Search over strain along [0001] under uniaxial stress for a given mean nearest-neighbour distance of Al6CoCu2Ag (P3m1)

For Al6CoCu2Ag (P3m1), the mean nearest-neighbour distance depends on the strain along [0001] under uniaxial stress. Runs with SevenNet-l3i5 in SevenNet find the strain along [0001] under uniaxial stress that gives 2.4453 Å, within 0.0010 Å. Calculations can be done at -1.6, -0.8, 0, +0.8 and +1.6 % and at no other setting.

The first run, at 0 %, gives 2.4526 Å. Result so far: too high. From physics, stretching a crystal usually moves its atoms apart. The search therefore continues with −0.8 %, which gives 2.4459 Å. This is within the tolerance. The search ends.